We run GPAW 26.7.0 with r2SCAN at several values of the strain along [11-20] under uniaxial stress until the volume per atom of SiGe7 (P3m1) lies within 0.02 Å³ of 22.28 Å³. We restrict the calculations to the settings -2.25, -1.5, -0.75 and 0 %, since the setup admits no others.

The first run, at -0.75 %, gives 22.40 Å³.

The current value is too high. Since stretching a crystal usually gives it more volume, the search moves to -1.5 %, which gives 22.28 Å³. This is close enough to the target of 22.28 Å³, and the protocol ends after two runs.